For W2MoS6 (single layer), we look for the strain along the line at right angles to a shortest lattice vector under uniaxial stress at which the electron affinity equals 4.08 eV within 0.01 eV. Each run uses PBE in CP2K. Our calculations admit no settings other than 0, +0.8, +1.6 and +2.4 %.

The first run, at +0.8 %, gives 3.98 eV. This value is too low, and one run does not tell us which way to go, so we add a second run at +2.4 %. It gives 4.09 eV. Here the result reaches the target of 4.08 eV within the tolerance, and the search ends.